Can one of 14 films that contain phosphorus reach a work function of 3.88 eV? A match within 0.10 eV counts. We test candidates one after another with r2SCAN, run in VASP.

Past calculations have worked out the mean nearest-neighbour distance for each of these crystals. The table below collects them.

| candidate | crystal structure | film | mean nearest-neighbour distance (Å) |
|---|---|---|---|
| LuCoCuP2(100) | I-4m2 | 7.5 Å | 2.324 |
| In3AsP2(100) | I4/mmm | 3.9 Å | 2.557 |
| CoWP(001) | Pnma | 10.0 Å | 2.240 |
| CuP2(001) | P2_1/c | 10.3 Å | 2.204 |
| PdP2(100) | C2/c | 8.8 Å | 2.234 |
| Na3P(10-10) | P6_3/mmc | 8.5 Å | 2.694 |
| NiP2(001) | C2/c | 9.7 Å | 2.178 |
| Ta2NbP3(10-10) | P-62m | 14.8 Å | 2.504 |
| SrPd2P2(100) | I4/mmm | 6.3 Å | 2.479 |
| K2PbPCl(100) | Cmmm | 6.5 Å | 2.983 |
| AlP(11-20) | NiAs type | 8.9 Å | 2.423 |
| P3N5(100) | Imm2 | 5.2 Å | 1.563 |
| TaAsP(100) | C2/m | 12.1 Å | 2.545 |
| CoP(100) | Pnma | 10.0 Å | 2.172 |

The choice follows a trend seen in earlier results for films that contain phosphorus. In these crystals, the work function mostly falls as the mean nearest-neighbour distance rises. A larger mean nearest-neighbour distance usually means a smaller work function. We start with P3N5(100). The result is 6.36 eV. The result is above the target. We turn to a crystal with a larger mean nearest-neighbour distance: LuCoCuP2(100), at 2.324 Å. Its result is 3.95 eV. This is the crystal the search was looking for.